Finding the pressure at which Ga2B2PN3 (Pmm2) reaches a wanted lattice parameter c

For Ga2B2PN3 (Pmm2), we ask which pressure gives a lattice parameter c of 11.0598 Å, with a tolerance of 0.0300 Å, and answer it with PBE+D3(BJ) runs in Quantum ESPRESSO. Runs can be performed at 0, 2, 4, 6 and 8 GPa, but not at any intermediate setting.

Our first run is at 0 GPa and gives 11.5409 Å.

The value we have is too high, and pressure usually shortens the lattice parameters. This places the next run at 2 GPa, which returns 11.3283 Å.

Drawing a straight line through the latest two points puts the target near 4.5 GPa. At 4 GPa, the closest setting, the result is 11.1733 Å.

Fitting a straight line to the last two runs gives about 5.5 GPa. Running at 6 GPa, the nearest setting, yields 11.0620 Å.

That result meets the target of 11.0598 Å within the tolerance, and we stop after four runs.

The table below lists all runs described above, in the order in which they were made.

| pressure (GPa) | c (Å) |
|---|---|
| 0 | 11.5409 |
| 2 | 11.3283 |
| 4 | 11.1733 |
| 6 | 11.0620 |